This section looks at the volume per atom of BiSb (P2_1/m). We look for the strain along [001] under uniaxial stress where it equals 33.35 Å³, within 0.03 Å³. All runs use PBE+D3 in VASP. Only the following settings are possible for the runs: -3, -2, -1 and 0 %.

We begin with a run at 0 %. It gives 33.57 Å³. It is known that stretching a crystal usually gives it more volume. The current value is too high, so the next setting was −2 %. This run gave 33.09 Å³.

A linear estimate from the last two runs gives about −0.9 %. The closest setting we have is −1 %. The run there gives 33.34 Å³. So the target of 33.35 Å³ is met within the tolerance. It took three runs.

Every run from the steps above appears in the table below, with the first run at the top.

<table>
<tr><th>strain (%)</th><th>volume per atom (Å³)</th></tr>
<tr><td>0</td><td>33.57</td></tr>
<tr><td>−2</td><td>33.09</td></tr>
<tr><td>−1</td><td>33.34</td></tr>
</table>